## Biaxial strain in the (0001) plane as a route to a target Fermi velocity in AuPd (R-3m)

To find the biaxial strain in the (0001) plane that brings the Fermi velocity of AuPd (R-3m) to 5.23 ×10⁵ m/s within 0.02 ×10⁵ m/s, runs with PBEsol in FLEUR are made at several settings. Runs could be performed at -1, -0.5, 0, +0.5 and +1 % and at no other settings.

Starting at 0 %, the value obtained is 5.01 ×10⁵ m/s. With the result too low and no direction yet known, a second run is made at -0.5 %, giving 5.12 ×10⁵ m/s.

By a linear estimate from the last two runs, the target lies at about -1.00 %. At -1 %, the nearest setting available, the value is 5.24 ×10⁵ m/s. Since this is within the tolerance of the target value, the search was complete after three runs.